### Selecting from crystals of four elements by maximum zone-centre phonon frequency without LO shift

The search covers 9 crystals of four elements. For each candidate, UPET calculates the maximum zone-centre phonon frequency without LO shift with PET-OMat-S. The target is 228.6 cm⁻¹, with a tolerance of 20.0 cm⁻¹. For each candidate, the bulk modulus is already known from earlier calculations. The table shows these values.

| candidate | structure | bulk modulus (GPa) |
|---|---|---|
| CuAgSnBi | P3m1 | 54.9 |
| CsRbSnBr6 | F-43m | 7.7 |
| CuAu2Pt3Sn6 | P-3m1 | 91.3 |
| CrCuGe2O6 | R3 | 156.1 |
| HfNiRuSi2 | I-4m2 | 186.4 |
| CaLaPd4Ge4 | C2/m | 90.2 |
| ZnAl2FeNi2 | Pm | 155.3 |
| TaNbCN | P-6 | 274.7 |
| Sc4AlInIr2 | Pmmm | 99.2 |

Among crystals of four elements, a higher bulk modulus mostly goes with a higher maximum zone-centre phonon frequency without LO shift. The search uses this to choose the next candidate.

1. Candidate one is CrCuGe2O6. It yields 635.5 cm⁻¹.
2. The target is lower than this result. The next choice is CsRbSnBr6, whose bulk modulus is lower, at 7.7 GPa. It gives 197.0 cm⁻¹.
3. The value falls short of the target. A crystal with a higher bulk modulus is chosen next: CuAgSnBi, at 54.9 GPa. It gives 173.2 cm⁻¹.
4. For CuAgSnBi, the value went the wrong way. The bulk modulus alone does not determine the result. The search goes on. Since the value is too low, the next crystal needs a higher bulk modulus. CaLaPd4Ge4 has a bulk modulus of 90.2 GPa. Its calculated value is 210.2 cm⁻¹.

The target of 228.6 cm⁻¹ is met by this crystal. The search stops after four runs.